### Finding the biaxial strain in the (0001) plane at which ZnCdO2 (P3m1) reaches the wanted maximum zone-centre phonon frequency without LO shift

I search for the biaxial strain in the (0001) plane that gives ZnCdO2 (P3m1) a maximum zone-centre phonon frequency without LO shift of 497 cm⁻¹, within 1 cm⁻¹. The runs use PET-OMat-S in UPET 0.3.1. The available runs cover 0, +0.75, +1.5 and +2.25 %, with nothing in between.

My first run is at 0 %. It gives 511 cm⁻¹.
The first run was made at an extreme of the available settings, and the value obtained was too high. Only the settings on one side therefore remain, and +0.75 % is taken next. It gives 503 cm⁻¹.
Going by a straight line through the last two points, the target lies at about +1.31 %. So I take +1.5 %, the nearest setting, which gives 497 cm⁻¹.
That is within the tolerance, and the search stops here.